# A crystal with the target ionisation energy among films with (100) faces

The aim of this search is an ionisation energy of 5.1 eV within 0.1 eV among 11 films with (100) faces. The ionisation energy of each candidate was calculated individually with PBEsol in the unnamed code.

Each candidate's mean nearest-neighbour distance was already available from earlier calculations. I list them here.

| candidate | crystal structure | film | mean nearest-neighbour distance (Å) |
|---|---|---|---|
| Ga5Sb3AsN(100) | – | 8 Å, N at the surface | 2.31 |
| TiCdCu2S4(100) | I-42m | 13.6 Å | 2.26 |
| AgSbS(100) | Pnma | 12.3 Å | 2.44 |
| Si5Ge4C(100) | Imm2 | 3.7 Å | 2.14 |
| TiO2(100) | P4_2/mnm | 9.2 Å | 1.84 |
| In2CuAgS4(100) | I-4 | 11.2 Å | 2.32 |
| MgAg2GeTe4(100) | I-42m | 6.3 Å | 2.64 |
| CaLi2SiO4(100) | I-42m | 10.0 Å | 1.79 |
| Si2GeC(100) | Pmn2_1 | 6.8 Å | 1.97 |
| GeSn4Te5(100) | I4 | 4.9 Å | 2.82 |
| Zn2GaNO2(100) | Cmc2_1 | 9.6 Å | 1.91 |

Among films with (100) faces, a larger mean nearest-neighbour distance has mostly gone with a lower ionisation energy in earlier results, and I chose candidates accordingly.

Starting with AgSbS(100), I obtain 4.7 eV. The value is below the target. Moving to a smaller mean nearest-neighbour distance, I calculated Ga5Sb3AsN(100), whose mean nearest-neighbour distance is 2.31 Å, and found 4.7 eV. To raise the result, I turned to Si5Ge4C(100), which has a smaller mean nearest-neighbour distance of 2.14 Å. Its result is 5.1 eV. The search therefore ends here, with this crystal as the one sought.